For HfPtSe2S2 (Pm), the strain along [010] under uniaxial stress is varied until the minimum direct gap is within 0.01 eV of 0.65 eV. The runs use PBE+D3(BJ) in VASP. Results can be obtained for -3, -2, -1 and 0 %, and for no setting in between or beyond.

The search begins at 0 %, which gives 0.73 eV. The first run used the setting at one end of the range. Its value was too high. Only settings on one side are left, so −1 % is next. It gives 0.65 eV. This meets the target within the tolerance. The search ends after two runs.